# Candidates among films that contain zinc for a required minimum direct gap

The question is which of 11 films that contain zinc has a minimum direct gap of 0.6 eV, within 0.1 eV. Candidates were calculated one after another with PBEsol using Quantum ESPRESSO 7.5.

The mean nearest-neighbour distance of each candidate, as known from earlier calculations, is listed in the following table.

```
candidate	crystal structure	film	mean nearest-neighbour distance (Å)
Zn2NCl(010)	Pna2_1	7.3 Å	1.9541
Zn3Se2S(100)	Cmc2_1	17.6 Å	2.3498
Zn4HgS5(11-20)	R3m	7.7 Å	2.2906
K4ZnAs2(11-20)	R-3m	5.7 Å	2.7819
ZnSiN2(010)	Pna2_1	6.2 Å	1.7554
MgZnO2(11-20)	P3m1	9.8 Å	1.9284
CdZnS2(11-20)	R3m	9.9 Å	2.3388
Zn3Cd2S5(11-20)	R3m	3.9 Å	2.2823
ZnHgSe2(11-20)	P3m1	8.3 Å	2.4533
ZnSnP2(110)	I-42d	7.9 Å	2.3748
ZnCdO2(010)	Cm	8.5 Å	1.9826
```

In the search, use was made of the tendency, seen in earlier results for films that contain zinc, of a larger mean nearest-neighbour distance to go mostly with a smaller minimum direct gap.

A value of 2.1 eV was obtained for the first candidate, MgZnO2(11-20). Too high a result led to the choice of a crystal with a larger mean nearest-neighbour distance, namely ZnHgSe2(11-20) (2.4533 Å), which yielded 1.2 eV. This result is too high, so a candidate with a larger mean nearest-neighbour distance was taken next: K4ZnAs2(11-20), with a mean nearest-neighbour distance of 2.7819 Å. It gave 0.6 eV. The search was accordingly concluded, this crystal being the one that was looked for.